Search over shear strain between [110] and [001] for BaZrO3 (cubic perovskite). Target minimum optical phonon frequency: 67.14 cm⁻¹ within 1.00 cm⁻¹. Each run is a PBEsol calculation in the unnamed code. The available settings are 0, +1.5, +3 and +4.5 %. No others can be run.

The search starts at 0 %, which gives 88.22 cm⁻¹. Run one was at an extreme setting. The value was above the target. Only one direction is left to search. +3 % was tried next. Result: 74.72 cm⁻¹.

By a straight line through the last two results, the target lies near +4.7 %. +4.5 % is the closest setting available. It yields 67.35 cm⁻¹. This is within the tolerance. The search ends here.